# Finding a target band gap among crystals that contain cadmium

Out of 10 crystals that contain cadmium, we look for a crystal whose band gap comes to 2.87 eV, allowing 0.03 eV. Its band gap is computed candidate by candidate with LDA in GPAW. Each candidate's mean atomic mass, known beforehand, appears in the table that follows.

| candidate | structure | mean atomic mass (u) |
|---|---|---|
| Cd2PI | P3m1 | 96 |
| Cd2SeS | P3m1 | 84 |
| Ca3Cd2Hg | P-3m1 | 91 |
| BeCdHgSe3 | P3m1 | 93 |
| Zr4CdSnC2 | P-6m2 | 78 |
| CaCd2As2 | P-3m1 | 83 |
| RbCdF3 | cubic perovskite | 51 |
| InCdBiTe | R3m | 141 |
| CdSnO2 | I4mm | 66 |
| CdHgSeS | P3m1 | 106 |

Since earlier results for crystals that contain cadmium show that a higher mean atomic mass mostly goes with a smaller band gap, the mean atomic mass of each candidate serves as a guide in choosing which one to try.

Taking BeCdHgSe3 first, we obtain 0.21 eV.

Since the value lies below the target, we turn to a crystal with a lower mean atomic mass, namely RbCdF3 with 51 u, and obtain 2.88 eV.

With that, the search is over, since this crystal matches the target within the tolerance after two runs.